For Mn2Fe3Ni7 (Fmmm), we searched for the biaxial strain in the (001) plane at which the in-plane stress equals 1.8 GPa to within 0.4 GPa, using MACE-MPA-0 as implemented in MACE 0.3.16. Runs could be performed only at -1, -0.5, +0.5 and +1 %.

The search begins at −0.5 %, with a result of −2.0 GPa. Our value is too low. We know that more stretching needs more tensile stress, so the next setting to try is +1 %, and it yields 3.8 GPa. The linear estimate based on the last two runs is about +0.48 %. At +0.5 %, the nearest setting available, the result is 1.9 GPa. The result falls within the tolerance, which completes the search after three runs.